Using UPET with PET-OMAD-S, we screen 12 crystals of space group R-3m one by one for an isotopically pure lattice thermal conductivity at 300 K of 7.2 W/(m K) within 0.4 W/(m K). Previously calculated Debye temperatures of the candidates are given below.

```
candidate,elastic Debye temperature (K)
RbLaSe2,196
NaInSe2,243
ScAl2InN4,768
RbLuTe2,159
Sc2GaInN4,563
ScAl2GaN4,889
Sc2AlInN4,686
RbLuSe2,219
CsYSe2,226
MgZnO2,635
RbLuS2,234
YTlSe2,203
```

Among crystals of space group R-3m, a higher Debye temperature has mostly gone with a higher isotopically pure lattice thermal conductivity at 300 K in earlier results, and this guides the search.

For NaInSe2, the first candidate, the isotopically pure lattice thermal conductivity at 300 K is 1.7 W/(m K). The result falls short of the target. Next is Sc2GaInN4, with a higher Debye temperature of 563 K, which yields 7.1 W/(m K). This crystal meets the target of 7.2 W/(m K), ending the search after two runs.